**Screening crystals that contain nitrogen by band gap**

The band gap should be 1.29 eV, within 0.10 eV. Candidates: 10 crystals that contain nitrogen, calculated in turn with PBEsol0 in VASP 6.6.1. The crystal structures had been relaxed with PBE before these calculations.

Each candidate's mean atomic mass is known in advance, as follows:

\begin{tabular}{lrr}
\hline
candidate & structure & mean atomic mass (u) \\
\hline
YScAlN3 & I4mm & 33.8 \\
ScInN2 & P4/mmm & 46.9 \\
Sc3InN4 & Pmmm & 38.2 \\
CdSiSbN & P3m1 & 69.1 \\
YScN2 & P4/mmm & 40.5 \\
Hf2GeN4 & Pm & 69.4 \\
Al7BN8 & Pm & 19.5 \\
ScGaInN3 & Cm & 45.3 \\
Sc2AlN3 & I-4m2 & 26.5 \\
Al3Ga3In2As6N2 & C2 & 62.3 \\
\hline
\end{tabular}

The choice of candidates follows a trend seen earlier for crystals that contain nitrogen. Those with a higher mean atomic mass mostly have a smaller band gap. Al3Ga3In2As6N2 is calculated first and gives 0.00 eV. Too low. ScGaInN3, whose mean atomic mass is 45.3 u, is lower in mean atomic mass and gives 3.23 eV. Too high, so a crystal with a higher mean atomic mass is next: ScInN2 (mean atomic mass 46.9 u). It gives 2.05 eV. Outcome of the search: no match. By the guiding rule and the data, the wanted mean atomic mass lies between 46.9 u and 62.3 u, and no untried candidate has a value between these two. Runs made: three runs. Closest value: 2.05 eV, for ScInN2.